### Matching a target band gap within crystals that contain scandium

This entry records a search among 10 crystals that contain scandium for a band gap of 1.3 eV, within 0.2 eV. I run SCAN in VASP 6.6.1 for one candidate at a time. I used structures relaxed with r2SCAN as input for these calculations. Below are the candidates with their known mean atomic mass.

| candidate | structure | mean atomic mass (u) |
|---|---|---|
| YSc2N3 | P2_1/m | 36.81 |
| Sc2AlGaO6 | P-6m2 | 28.26 |
| ScAuGe | P6_3mc | 104.85 |
| ScInO3 | R-3c | 41.55 |
| LaScO3 | P3m1 | 46.37 |
| YScAl2N4 | P2/m | 30.48 |
| ScAl2GaN4 | P2/m | 28.08 |
| ScZr5GaTe2 | Amm2 | 91.78 |
| LaScB2S6 | R-3 | 39.78 |
| Sc2Si2O7 | C2/m | 23.46 |

Earlier results for crystals that contain scandium show that those with a higher mean atomic mass mostly have a smaller band gap. I use this to guide the choice. The first run, on YScAl2N4, gives 1.0 eV. Too low, so I move to a lower mean atomic mass and pick Sc2Si2O7 (23.46 u). The result is 4.9 eV. The last two results define a straight line that reaches the target at a mean atomic mass of about 29.94 u. Of the candidates not yet calculated, Sc2AlGaO6 (28.26 u) is closest, and its result is 3.8 eV. After three runs, I have not found a suitable crystal. The results and the search rule place the wanted mean atomic mass between 28.26 u and 30.48 u, and no remaining candidate lies there. YScAl2N4 came closest, with 1.0 eV.